# Search among crystals of space group I-4 that contain sulfur for a wanted maximum zone-centre phonon frequency without LO shift

Aim: among 15 crystals of space group I-4 that contain sulfur, find one with a maximum zone-centre phonon frequency without LO shift of 365.0 cm⁻¹, within 7.0 cm⁻¹. Candidates are calculated one by one with PBEsol in the unnamed code.

Candidates and their mean nearest-neighbour distance from prior calculations:

| candidate | mean nearest-neighbour distance (Å) |
|---|---|
| Sc2CuAgS4 | 2.352 |
| Na2CuPS4 | 2.298 |
| NbAsS4 | 2.301 |
| Na2BeSnS4 | 2.310 |
| K2GaInS4 | 2.514 |
| ZnCu2SiS4 | 2.204 |
| ZnCu2PbS4 | 2.313 |
| LiAl2AgS4 | 2.312 |
| CdCuAgSiS4 | 2.256 |
| Li2GaInS4 | 2.338 |
| NbInS4 | 2.312 |
| ZnCu2GeS4 | 2.267 |
| Li2BeSnS4 | 2.221 |
| ScNbS4 | 2.300 |
| BeSO4 | 1.504 |

The choice of candidate relies on earlier results for crystals of space group I-4 that contain sulfur, in which a larger mean nearest-neighbour distance mostly came with a lower maximum zone-centre phonon frequency without LO shift.

The first candidate, NbAsS4, gives 390.7 cm⁻¹. The result is too high. The next candidate is Li2GaInS4, with a larger mean nearest-neighbour distance of 2.338 Å. It gives 391.0 cm⁻¹. Contrary to the expected trend, Li2GaInS4 ends up further from the target. The mean nearest-neighbour distance does not account for everything. Since the value is above the target, Sc2CuAgS4 follows, with its larger mean nearest-neighbour distance of 2.352 Å. It gives 360.6 cm⁻¹. This crystal meets the target within tolerance, found after three runs. End of search.